# Which of the crystals of 6 elements has the effective hole mass we want

Our task is to find, among 12 crystals of 6 elements, a crystal with an effective hole mass of 0.894 mₑ, within 0.070 mₑ. Each candidate gets its own PBEsol calculation in VASP 6.6.1.

Here is the band gap for each candidate, taken from earlier calculations.

| candidate | band gap (eV) |
|---|---|
| CuAg2SeC3S2N3 (Cm) | 1.917 |
| Mg5Cd2Hg3TeSeS8 (Pm) | 0.305 |
| NaCa2LiSi2H2O8 (P1) | 4.747 |
| Na6Mn2AsPC2O14 (Pm) | 1.423 |
| Mg6Cd2Hg2TeSeS8 (Pm) | 0.484 |
| SnPbBiSbCl2O4 (Amm2) | 1.761 |
| BaCa2PbBiSbS (I4mm) | 0.323 |
| Ba2ZrHf2TiPb2O12 (Fmmm) | 2.761 |
| Li4H8IBr2ClO4 (Pm) | 4.110 |
| Li4H8I2BrClO4 (Pm) | 3.998 |
| CuAg2Se2C3SN3 (Cm) | 1.801 |
| CsKAgBiI4Br2 (I-4m2) | 0.733 |

We lean on a trend from earlier results. In crystals of 6 elements, the ones with a larger band gap mostly show a larger effective hole mass, and that tells us where to look. We try CuAg2Se2C3SN3 first and find 0.577 mₑ. Since we're below the target, we try Ba2ZrHf2TiPb2O12, with its larger band gap of 2.761 eV. It gives 0.548 mₑ. That goes against the rule of thumb: Ba2ZrHf2TiPb2O12 takes us away from the target. Clearly band gap isn't the whole story, so we continue. Since we're below the target, we try Li4H8I2BrClO4, with its larger band gap of 3.998 eV. It gives 0.860 mₑ. That matches what we want, so this crystal is our answer.